Among 12 crystals that contain aluminium, a crystal with a mean nearest-neighbour distance of 2.373 Å ± 0.020 Å is sought. Candidates are calculated one after another using VASP at the LAK level.

Known values of the mean atomic mass for all candidates are given in the following table.

| candidate | structure | mean atomic mass (u) |
|---|---|---|
| AlGaIn4P6 | Cm | 62 |
| Zr5Al2C3 | R-3m | 55 |
| NbAl | WC type | 60 |
| Al4GaSb4As | Cm | 74 |
| Al2AsP | P-4m2 | 40 |
| LaLuAl2O6 | Imm2 | 46 |
| Al8Pt7Ru | Pm-3m | 105 |
| AlP | zinc blende | 29 |
| Al3BAs2P2 | Pm | 38 |
| La2LuAlO6 | C2/m | 58 |
| NaAlPt3 | P6/mmm | 127 |
| Cs2NaAlCl6 | Fm-3m | 53 |

The choice of candidates is guided by earlier results for crystals that contain aluminium, in which a higher mean atomic mass mostly goes with a larger mean nearest-neighbour distance.

A first calculation for NbAl gave a mean nearest-neighbour distance of 2.895 Å. To bring the value down, the search moved to a lower mean atomic mass: AlP, with 29 u, gave 2.380 Å. This is within the tolerance of the target, so this crystal is the one sought, and the search was ended after two runs.